The question here is which strain along [001] under uniaxial stress gives In2O3 (C2/m) a transverse strain of -0.353 %, within 0.040 %. I calculated it with PBEsol in VASP 6.6.1. Runs are possible at -1, -0.5, +0.5 and +1 % and at no other settings.

I started at +0.5 %, which gives -0.187 %.
The result so far is too high. Since a crystal that is stretched in one direction usually shrinks across it, I moved to +1 %, which gives -0.369 %.
This lies within the tolerance, which ends the search after two runs.
Interpolated between runs, -0.353 % falls at roughly +0.956 %.